For 10 crystals that contain carbon, the effective electron mass is not yet known. The crystal that reaches 0.88 mₑ, within 0.03 mₑ, is located by calculating the candidates successively with PBEsol in VASP.

Previous calculations have established the band gap of all candidates. The values are collected in the table that follows.

| candidate | structure | band gap (eV) |
|---|---|---|
| Sn2CO6 | C2 | 1.215 |
| Ge7C5 | R3 | 0.415 |
| Ge4SnC | P2_1 | 0.453 |
| CO2 | P6_222 | 6.171 |
| BeAl2C2 | P-3m1 | 0.951 |
| LuScC3N6 | Cm | 1.933 |
| Si2CO6 | C222 | 5.872 |
| Sc2CS | P3m1 | 1.221 |
| Zn4PC4N7 | P1 | 2.573 |
| CuSeCN | P6_3mc | 1.822 |

The selection is guided by a trend found earlier for crystals that contain carbon: those with a larger band gap tend to have a larger effective electron mass.

Starting with Ge7C5, one obtains an effective electron mass of 0.33 mₑ.

Being too low, this result points to a crystal with a larger band gap. The choice falls on Zn4PC4N7 (2.573 eV), which yields 1.29 mₑ.

According to a linear estimate, a band gap of approximately 1.651 eV should meet the target. The nearest of the remaining crystals is CuSeCN, whose band gap is 1.822 eV, and the calculation gives 0.47 mₑ.

Drawing a straight line through the last two points, one expects the target at a band gap of roughly 2.197 eV. LuScC3N6, with 1.933 eV, lies nearest to this and yields 0.87 mₑ.

Since this result is within the tolerance, the crystal in question is the one looked for.